Selecting one of the crystals of four elements by its formation energy

Calculations with PBE in CP2K 2026.2 were made one candidate at a time to find which of 14 crystals of four elements had a formation energy of −2.65 eV/atom, with a tolerance of 0.10 eV/atom.

The mean nearest-neighbour distance of each candidate was known from earlier calculations and is listed in the following table.

```
candidate    structure  mean nearest-neighbour distance (Å)
Ba3Sn2B6O16        P-1                               1.6312
SrTi2PbO6         Pmm2                               1.9998
LuYAl2O6           R32                               1.9674
HgPb2TeS2         I4mm                               2.8269
ZrHfCN             R3m                               2.2901
CdPbSeS            R3m                               2.8717
Si4Ge6SnPb          Cm                               2.4703
Ni2Ru2Si3Ge         Pm                               2.3691
Hf3Ge2PbC2        Cmm2                               2.3028
Sr2HfSnO6       P4/mmm                               2.2318
Ga5Sb2As2P        Imm2                               2.4912
Ba4Ti3SnO12        R3m                               2.1059
Ni3PtSi2Ge2         Pm                               2.3558
NbWMoSi6          Imm2                               2.6277
```

Earlier results for crystals of four elements had shown that those with a larger mean nearest-neighbour distance mostly had a higher formation energy, and this guided the choice.

The search began with ZrHfCN, which gave −1.51 eV/atom. The value lay above the target. The next candidate therefore had a smaller mean nearest-neighbour distance: SrTi2PbO6, with 1.9998 Å, which gave −2.72 eV/atom. It was thus the crystal that had been looked for, with a result matching the target of −2.65 eV/atom.